The question was which of 13 crystals of space group Pmmm had an effective electron mass of 0.388 mₑ, within 0.020 mₑ. The effective electron mass was calculated for one candidate at a time with PBEsol in Quantum ESPRESSO. The minimum direct gap of each candidate was already known from earlier calculations and is listed below.

| candidate | minimum direct gap (eV) |
|---|---|
| KAlAgF5 | 3.19 |
| TiSi2SnO8 | 1.44 |
| BaMgHfTiO6 | 2.31 |
| BaSrHfTiO6 | 2.49 |
| CsGeI2Br | 1.70 |
| Si2SnPbO8 | 0.84 |
| CsPbIBrCl | 1.28 |
| BaSrZrTiO6 | 2.40 |
| Sc2AlGaN4 | 0.74 |
| BaCaZrHfO6 | 3.47 |
| Zr2SiGeO8 | 1.40 |
| BaSrTiSnO6 | 2.95 |
| Sr4ZrTi3O12 | 2.14 |

In selecting candidates, I relied on the trend found earlier for crystals of space group Pmmm: those with a larger minimum direct gap mostly showed a larger effective electron mass. For the first candidate, Sc2AlGaN4, the calculation gave an effective electron mass of 0.265 mₑ. The result was too low. A candidate with a larger minimum direct gap was therefore chosen, CsPbIBrCl at 1.28 eV, and it gave 0.161 mₑ. For CsPbIBrCl the result went the wrong way, which showed that the minimum direct gap alone did not determine the outcome. The search was nevertheless continued. Since the result was too low, the next candidate was chosen with a larger minimum direct gap. This was BaMgHfTiO6 (2.31 eV), which gave 0.488 mₑ. A straight line through the last two results placed the target at a minimum direct gap of about 2.00 eV. Of the remaining candidates, Sr4ZrTi3O12 came nearest, with 2.14 eV, and gave 0.607 mₑ. Contrary to the rule of thumb, Sr4ZrTi3O12 moved the result away from the target. The minimum direct gap evidently did not decide the outcome on its own, and the search went on. To bring the value down, the search moved to a smaller minimum direct gap: Zr2SiGeO8, with 1.40 eV, gave 0.384 mₑ. The calculation for Zr2SiGeO8 gave 0.384 mₑ, which met the target of 0.388 mₑ after five runs.